## The biaxial strain in the (11-20) plane at which MgGeO3 (R32) reaches a target density

For MgGeO3 (R32), the biaxial strain in the (11-20) plane is to be found at which the density comes to 4.924 g/cm³ ± 0.010 g/cm³. Each setting is calculated with PBE in VASP. Calculations are available only at the following settings: -1.6, -0.8, 0, +0.8 and +1.6 %.

A first calculation at 0 % returns 4.817 g/cm³. The present result is too low, and stretching a crystal usually lowers its density. This points to -0.8 % as the next setting. There the value comes out at 4.868 g/cm³. A linear estimate from the last two points puts the target near -1.68 %, so the run is made at -1.6 %, the closest setting available, and gives 4.920 g/cm³. This value satisfies the tolerance, so the protocol stops at this point.

Each run mentioned above appears once in the table below, in the order of execution.

| strain (%) | density (g/cm³) |
|---|---|
| 0 | 4.817 |
| -0.8 | 4.868 |
| -1.6 | 4.920 |